The search covers 10 films that contain tin. The goal is a surface energy within 0.1 J/m² of 2.2 J/m², computed with PET-OMAD-S+D3(BJ) in UPET for one candidate after another.

The mean nearest-neighbour distance of every candidate is known from earlier calculations and listed below.

| candidate | crystal structure | film | mean nearest-neighbour distance (Å) |
|---|---|---|---|
| SnO2(110) | rutile | 6.7 Å | 2.009 |
| HfSnO4(010) | P2_1/m | 3.5 Å | 1.980 |
| MgSnO3(0001) | R-3 | 18.8 Å | 2.011 |
| CdSnO3(11-20) | R-3 | 5.5 Å | 2.051 |
| SrSnS3(010) | Pnma | 3.9 Å | 2.485 |
| Mg2Sn3O8(100) | C2/m | 4.9 Å | 1.968 |
| SnSiO4(100) | Pmn2_1 | 4.4 Å | 1.739 |
| ZnSnAs2(110) | I-42d | 4.1 Å | 2.467 |
| SrSnO3(001) | Pnma | 11.6 Å | 2.111 |
| Sn3N4(0001) | P6_3/m | 8.7 Å | 2.006 |

In earlier results on films that contain tin, the surface energy was mostly lower for those with a larger mean nearest-neighbour distance. This trend guides the choice. HfSnO4(010) is calculated first and gives 1.4 J/m². To raise the value, the next choice has a smaller mean nearest-neighbour distance: SnSiO4(100), with 1.739 Å, giving 2.1 J/m². This crystal is the one that was looked for, so the search ends after two runs.